The shear modulus across crystals with the half-Heusler structure and the choice of a candidate

We search 10 crystals with the half-Heusler structure for a crystal with a shear modulus of 19 GPa, accepting deviations up to 3 GPa. Each candidate is calculated separately with vdW-DF-cx in SIESTA.

The table below gives, for each candidate, the formation energy obtained in earlier calculations.

```
candidate,formation energy (eV/atom)
BaMgGe,-0.4442
SrMgGe,-0.5127
LiMgSb,-0.3743
CaMgGe,-0.5568
HfNiGe,-0.7553
LiMgAl,0.2384
ScPdP,-1.0693
ScPdAs,-1.0475
HfPtSi,-0.9998
HfNiSi,-0.8215
```

Earlier results for crystals with the half-Heusler structure show that those with a higher formation energy mostly have a lower shear modulus, and this guides the choice of the next candidate. As the first candidate we take ScPdAs. Its shear modulus comes out at 39 GPa. The result is above the target, so we continue with HfNiSi, a candidate with a higher formation energy (-0.8215 eV/atom), and obtain 92 GPa. The calculation for HfNiSi does not follow the rule of thumb and leaves the value further from the target. The formation energy is therefore not the sole factor, and the search continues. Because the last result is too high, we move to LiMgAl, whose formation energy of 0.2384 eV/atom is higher. The calculation yields 6 GPa. To raise the value toward the target, a crystal with a lower formation energy is chosen next: BaMgGe, at -0.4442 eV/atom, which gives 9 GPa. Since the result lies below the target, we turn to a crystal with a lower formation energy, namely SrMgGe at -0.5127 eV/atom. It gives 18 GPa. This lies within the tolerance around the target of 19 GPa, so this crystal is the one sought, found after five runs.